Identification of a crystal with a prescribed shear modulus among crystals that contain zinc

Among 11 crystals that contain zinc, the one with a shear modulus of 17 GPa, within 2 GPa, is sought. The shear modulus is calculated for one candidate at a time with SevenNet-0 in SevenNet.

The candidates are listed below together with their volume per atom, taken from earlier calculations.

```
candidate	volume per atom (Å³)
ZnAl4CdO8 (F-43m)	10.3
ZnAl3FeNi3 (P4mm)	12.0
Zn2TeSe (P3m1)	26.6
CaZnFe4O8 (R3m)	11.8
MgZn6CdO8 (Cm)	12.9
Zn4SiGeO8 (I-4)	12.2
HfZn4SiO8 (I-4)	13.0
ZnGeAs2 (R3m)	23.7
ZnCd2TeS2 (Imm2)	27.2
Zn3CdSe4 (P-43m)	25.1
ZrZnO3 (R3c)	12.1
```

In earlier results for crystals that contain zinc, the volume per atom and the shear modulus mostly change in opposite directions. This relation, limited to crystals that contain zinc, served as a guide in the search. The search is started with ZnAl4CdO8, which gives 67 GPa. Since the value is too high, the search moves to a larger volume per atom. For ZnCd2TeS2, with 27.2 Å³, 14 GPa is obtained. A linear estimate from the two most recent results points to a volume per atom of about 26.2 Å³. The nearest remaining candidate is Zn2TeSe, with 26.6 Å³, for which 14 GPa is obtained. With the result below the target, Zn3CdSe4 is selected next for its smaller volume per atom of 25.1 Å³. This yields 18 GPa. As this value lies within the tolerance of the target, the search among the crystals was concluded with this candidate.